Our aim is a volume per atom of 19.73 Å³ for CuCl (wurtzite), within 0.03 Å³. The setting to vary is the biaxial strain in the (0001) plane, and each run is a PET-OMat-S calculation in UPET. Runs can be done at -1, 0, +1 and +2 %, but not at any setting in between or beyond.

The search begins at +1 %, with a result of 19.89 Å³.

Physics helps here: stretching a crystal usually gives it more volume. As the current value is too high, we move to 0 %. The result is 19.71 Å³.

That falls close enough to 19.73 Å³, and the search is done.